Setting the volume per atom of Fe3CoNi4Pd4 (Pmm2) through the biaxial strain in the (001) plane

Which biaxial strain in the (001) plane brings the volume per atom of Fe3CoNi4Pd4 (Pmm2) to 12.565 Å³ within 0.010 Å³? EAM runs in LAMMPS 22 Jul 2025 decide it. The settings are limited to -1.6, -0.8, 0, +0.8 and +1.6 %.

Start at +0.8 %, giving 12.684 Å³.

Because stretching a crystal usually gives it more volume and the current value is too high, -0.8 % is tried next. It gives 12.567 Å³.

This lies within tolerance. No further runs are needed.